Among 16 crystals that contain nitrogen, we looked for a crystal with a minimum direct gap of 5.51 eV, within 0.20 eV. Each candidate was calculated separately with TPSS in VASP.

Earlier calculations had given the volume per atom for every candidate. The values were as follows.

| candidate | structure | volume per atom (Å³) |
|---|---|---|
| Sc3GaN4 | R-3m | 11.013 |
| Sr2ZnN2 | I4/mmm | 19.192 |
| Ga2InN3 | P3m1 | 13.027 |
| AlGa2N3 | P3m1 | 11.258 |
| AlBN2 | P-4m2 | 8.158 |
| AlPN2 | R3m | 10.458 |
| YScInN3 | P3m1 | 12.989 |
| Si3N4 | I-43d | 9.658 |
| Sn3N4 | Fd-3m | 13.466 |
| AlN | rock salt | 8.373 |
| Al3P2N | Imm2 | 16.617 |
| LiZnN | half-Heusler | 9.780 |
| Hf3N4 | Fd-3m | 13.259 |
| Ge3N4 | I-43d | 11.755 |
| Li6NCl3 | P-3m1 | 14.314 |
| Ga5InN6 | P3m1 | 12.302 |

Previous results for crystals that contain nitrogen pointed to a smaller minimum direct gap in those with a larger volume per atom, and this served as the guide for the search.

1. The first candidate was Sn3N4, whose minimum direct gap came out at 0.36 eV.
2. Because the last result was too low, AlN, with a smaller volume per atom of 8.373 Å³, was calculated next and gave 5.62 eV.

With this result close enough to 5.51 eV, the search among the crystals was complete.